### Finding a target band gap among crystals that contain tin

Using r2SCAN in the unnamed code, we calculate the band gap of candidates from a set of 14 crystals that contain tin, one at a time, until one lies within 0.07 eV of 1.67 eV. For each candidate, the volume per atom is known from previous calculations:

| candidate | structure | volume per atom (Å³) |
|---|---|---|
| SnSe2 | P6_3/mmc | 23.6 |
| SnTe | zinc blende | 46.0 |
| SnO2 | P4_2/nmc | 11.4 |
| SnH2 | cubic Laves | 11.9 |
| SnSe2 | P4_2/mnm | 27.8 |
| HfSnO4 | P-4m2 | 11.3 |
| ZrSnTe | P4/nmm | 24.6 |
| GeSn3O8 | Pmm2 | 11.3 |
| SnSeS | P3m1 | 26.0 |
| SnO | P6_3mc | 21.6 |
| SnO | CsCl type | 15.0 |
| Sn3Se | Fm-3m | 25.4 |
| SnO | rock salt | 16.4 |
| Si3Sn | Fm-3m | 18.0 |

The choice is guided by what earlier results show for crystals that contain tin: where the volume per atom is larger, the band gap is mostly smaller. We start with SnSeS, which gives 1.29 eV. Too low. We pick SnO (P6_3mc), whose volume per atom is smaller at 21.6 Å³, and obtain 1.67 eV. With this result, the crystal we were after has been found.